Among 14 crystals that contain molybdenum, one with a Fermi velocity of 5.24 ×10⁵ m/s, within 0.20 ×10⁵ m/s, was sought. Candidates were calculated one after another with rSCAN, using VASP. The calculations used structures previously relaxed with PBE. Below, the already known mean atomic mass is listed for every candidate.

| candidate | structure | mean atomic mass (u) |
|---|---|---|
| WMoN2 | P4/mmm | 76.95 |
| W2Mo | Fmmm | 154.54 |
| CoRu2Mo | P-6m2 | 89.26 |
| NbMoN2 | P-6m2 | 54.22 |
| VMoN2 | P-6m2 | 43.73 |
| WMoN2 | P-3m1 | 76.95 |
| TaMoN2 | P-6m2 | 76.23 |
| NbMo | CsCl type | 94.43 |
| TiMoSe2 | P-3m1 | 75.44 |
| TiMoN2 | P-6m2 | 42.96 |
| HfMoN2 | P-3m1 | 75.61 |
| TaMoB2 | R-3m | 74.63 |
| NbMoCN | P3m1 | 53.72 |
| WMoN2 | P-6m2 | 76.95 |

In earlier results for crystals that contain molybdenum, those with a higher mean atomic mass tended to have a higher Fermi velocity. Candidates were chosen with this in mind. For the first candidate, NbMo, the result was 8.61 ×10⁵ m/s. Since the value exceeded the target, the next candidate was VMoN2, with a lower mean atomic mass of 43.73 u. Its result was 3.64 ×10⁵ m/s. A linear estimate from the last two results placed the target near a mean atomic mass of 60.05 u. The closest candidate left was NbMoN2, with 54.22 u, which gave 3.84 ×10⁵ m/s. The value lay below the target, so TaMoB2, with a higher mean atomic mass (74.63 u), followed. It gave 5.34 ×10⁵ m/s. As this crystal met the target of 5.24 ×10⁵ m/s, it was taken as the result of the search.